Looking among point defects in crystals that contain niobium for one with a given substitution energy

The question is which of 10 point defects in crystals that contain niobium has a substitution energy of 1.5 eV, within 0.2 eV. The substitution energy is calculated for one candidate at a time with PBE+D3(BJ) in the unnamed plane-wave code.

The candidates and their changes in volume per atom, as obtained in earlier calculations, are as follows:

```
candidate    crystal structure                                                                defect  change in volume (%)
NbW3Te8                     Pm                                             V-doped, cell of 48 atoms                  −0.6
TaNbW2S8                    Cm                                            Bi-doped, cell of 24 atoms                   5.5
NbWSe2S2                 P-6m2                                             P-doped, cell of 24 atoms                  −0.7
NbWSe4                   P-6m2                                            Sb-doped, cell of 24 atoms                   4.2
NbWO4                    P-6m2  Bi-doped, +1.5% biaxial strain in the (0001) plane, cell of 24 atoms                   0.2
NbW2MoSe8                 P3m1                                            Sb-doped, cell of 48 atoms                   2.0
NbWS4                    P-6m2                                             P-doped, cell of 24 atoms                  −0.4
HfNbSnS6                  P3m1                                            Ti-doped, cell of 36 atoms                  −1.4
NaLiNb2Br12                 Pc                                             S-doped, cell of 32 atoms                   0.3
NbMoS4                   P-6m2                                            Ta-doped, cell of 24 atoms                   0.2
```

Among point defects in crystals that contain niobium, earlier results indicate that a larger change in volume per atom usually goes with a higher substitution energy. That trend is used to guide the search.

1. The search begins with Sb-doped NbWSe4, for which the substitution energy is 3.6 eV.
2. That is too high, so the next candidate should have a change in volume per atom that is smaller: Sb-doped NbW2MoSe8, with 2.0 %. It gives 4.3 eV.
3. This is a step away from the target for Sb-doped NbW2MoSe8, which the rule of thumb did not predict, so the change in volume per atom is not the whole story. The search continues with the remaining candidates. Being too high, this calls for a candidate with a change in volume per atom that is smaller. Ti-doped HfNbSnS6, at −1.4 %, gives 0.8 eV.
4. Drawing a straight line through the two most recent results suggests a change in volume per atom near −0.7 %, so the next candidate is P-doped NbWSe2S2, with −0.7 %, which yields 1.6 eV.

This is the one we were after, which ends the search after four runs.